### Screening single layers for a given electron affinity

Using GPAW with PBE0@PBE, we calculate the electron affinity of 11 single layers one by one until one comes to 0.75 eV, within 0.10 eV. Structures used here come from earlier relaxations with PBE. Earlier calculations already provide the band gap for every candidate, listed here.

<table>
<tr><th>candidate</th><th>band gap (eV)</th></tr>
<tr><td>CaBr2</td><td>7.277</td></tr>
<tr><td>GaSe</td><td>3.262</td></tr>
<tr><td>Bi4Se3S3</td><td>2.122</td></tr>
<tr><td>MgSbS3</td><td>3.067</td></tr>
<tr><td>Sb2Se3</td><td>1.528</td></tr>
<tr><td>WO2</td><td>2.762</td></tr>
<tr><td>Hf3TeSe5</td><td>1.857</td></tr>
<tr><td>Ge4TeS3</td><td>2.376</td></tr>
<tr><td>TlTeCl</td><td>2.341</td></tr>
<tr><td>Sb4Te5S</td><td>1.880</td></tr>
<tr><td>BN</td><td>6.337</td></tr>
</table>

Candidates are chosen using a trend seen in earlier results for single layers. Those with a larger band gap mostly show a smaller electron affinity.

We begin with MgSbS3, which gives 4.24 eV. To bring the value down, the next candidate has a larger band gap. This is BN at 6.337 eV, giving 0.69 eV. This is within the tolerance, so this crystal is the one sought.